## How to screen crystals that contain aluminium for a target minimum direct gap

In this example, the question is which of 10 crystals that contain aluminium has a minimum direct gap of 0.8 eV, within 0.1 eV. We calculate the minimum direct gap for one candidate at a time, using WC in GPAW. As a preparation step, all crystal structures were relaxed with PBEsol. To guide the choice, the table below gives the known mean atomic mass for every candidate.

\begin{tabular}{lrr}
\hline
candidate & structure & mean atomic mass (u) \\
\hline
ScAlGa2O6 & R-3 & 31 \\
Al2GaSb3 & P3m1 & 81 \\
LuAlGa2O6 & R3 & 44 \\
AlGa3P4 & P3m1 & 45 \\
ScAlO3 & I4/mcm & 24 \\
Al2B2PN3 & Pm & 19 \\
ScAlO3 & R3c & 24 \\
YAlO3 & I4/mcm & 33 \\
AlGa5P6 & R3 & 47 \\
Al3SbAsP & Cm & 51 \\
\hline
\end{tabular}

Among crystals that contain aluminium, those with a higher mean atomic mass have mostly shown a smaller minimum direct gap in earlier results. That rule guides the choice here.

Starting with LuAlGa2O6, the calculation yields 3.3 eV.

The value lies above the target. A crystal with a higher mean atomic mass is therefore next: Al2GaSb3, whose mean atomic mass is 81 u. It gives 0.5 eV.

This is too low, so a crystal with a lower mean atomic mass is taken next: Al3SbAsP, with 51 u. It gives 0.8 eV.

This crystal matches the target, which ends the search after three runs.